## Picking a crystal by its maximum atomic spin moment among films that contain iron

Here's the question. We have 9 films that contain iron. Which one has a maximum atomic spin moment of 2.48 μB, within 0.02 μB? We calculate the maximum atomic spin moment with LDA in Quantum ESPRESSO 7.5, one candidate at a time. We didn't relax the structures in this step. They'd been relaxed with PBE before.

Earlier calculations gave the density of states near the Fermi level for every candidate. The table lists them.

```
candidate        crystal structure                     film  DOS within 0.2 eV of the Fermi level (states/eV per atom)
FeNi3(111)              Cu3Au type                   10.2 Å                                                       0.90
FeTc(0001)                       –   9 Å, Fe at the surface                                                       1.93
FeCo2(0001)              CdI2 type                    6.2 Å                                                       1.18
Fe2CoAu(110)                  Pmmm                    8.7 Å                                                       1.06
FeNi2(110)                  I4/mmm                    8.9 Å                                                       1.02
MnFeNi4Si2(110)                  –   8 Å, Fe at the surface                                                       0.91
Fe5Ru2(001)                      –  10 Å, Ru at the surface                                                       1.10
FePd3(111)              Cu3Au type                   11.2 Å                                                       1.00
AlFe(110)                CsCl type                   10.2 Å                                                       1.05
```

Here is a useful trend. Among films that contain iron, when the density of states near the Fermi level is higher, the maximum atomic spin moment is mostly smaller. Earlier results show this. We follow it.

1. Start with FePd3(111). It comes out at 3.30 μB.
2. That's above the target. We go for a higher density of states near the Fermi level: FeCo2(0001), with 1.18 states/eV per atom. Result: 2.50 μB.

This crystal fits. The search ends here.